## Screening of crystals of space group I-4m2 for a chosen band gap

Which of 8 crystals of space group I-4m2 has a band gap of 2.677 eV, within 0.200 eV? We calculate band gap for one candidate at a time, at the rVV10 level with VASP.

Known values of mean atomic mass for all candidates are given in the following table.

| candidate | mean atomic mass (u) |
|---|---|
| Ti2SiGeO8 | 27.0 |
| SiGe2 | 57.8 |
| Zr2SiGeO8 | 34.3 |
| GeSb2Se4 | 90.3 |
| Hf2SiGeO8 | 48.8 |
| SiGeSn2O8 | 38.8 |
| Ge2C | 52.4 |
| Ge2Sn | 88.0 |

For crystals of space group I-4m2, earlier results show that a higher mean atomic mass mostly goes with a smaller band gap. This trend guides the choice of the next candidate.

The calculation for SiGe2 comes first and returns 0.277 eV. Next is Ti2SiGeO8, whose mean atomic mass of 27.0 u is lower. Its result is 2.550 eV. The result matches the target of 2.677 eV, so this crystal is the one sought.